To find which of 8 crystals that contain phosphorus reaches a mean nearest-neighbour distance of 2.95 Å within 0.04 Å, the mean nearest-neighbour distance is calculated for one candidate after another with r2SCAN+rVV10 in the unnamed plane-wave code. Known values of mean atomic mass for the candidates:

| candidate | structure | mean atomic mass (u) |
|---|---|---|
| PH5C4SO4 | P-1 | 12.0 |
| BaPbPCl | Pmm2 | 102.7 |
| YPO4 | I4_1/amd | 30.6 |
| GaIn6P7 | R3 | 69.7 |
| ScPO4 | I4_1/amd | 23.3 |
| LuPO4 | I4_1/amd | 45.0 |
| GaP | rock salt | 50.3 |
| InPO4 | I4_1/amd | 35.0 |

Earlier results for crystals that contain phosphorus show that those with a higher mean atomic mass mostly have a larger mean nearest-neighbour distance. This guides the choice.

The search starts with LuPO4, which gives 1.66 Å. Too low. The next choice is GaIn6P7, whose mean atomic mass is higher at 69.7 u. It yields 2.48 Å. This is too low, so the next candidate has a higher mean atomic mass: BaPbPCl, with 102.7 u. It gives 2.94 Å. This is the crystal that was looked for, after three runs.